Among 12 crystals of space group C2/m, we seek one whose band gap is 2.5 eV within 0.1 eV, calculating candidates one by one with HSE06 in VASP. All structures had been relaxed beforehand at the PBE level.

The mean atomic mass is already known for every candidate and is listed in the following table.

| candidate | mean atomic mass (u) |
|---|---|
| Sc3InN4 | 38 |
| In2Ge2O7 | 44 |
| Mg2As2O7 | 28 |
| Zr2TiSiO8 | 32 |
| LaTaSn2O6 | 65 |
| HfPt2SnS8 | 79 |
| Sc4InN5 | 36 |
| Mg3SbAs | 54 |
| NaAuBr3 | 92 |
| LiPS3 | 27 |
| Y9Sc2InN12 | 49 |
| InAu7O4 | 130 |

In earlier results for crystals of space group C2/m, the mean atomic masses and band gaps have mostly moved in opposite directions, a higher mean atomic mass usually meaning a smaller band gap. The selection follows this pattern.

Starting with In2Ge2O7, one obtains a band gap of 3.5 eV. This is too high, so a crystal with a higher mean atomic mass is taken next: LaTaSn2O6, whose mean atomic mass is 65 u. It gives 2.5 eV. This is the crystal that was sought, and the search ends after two runs.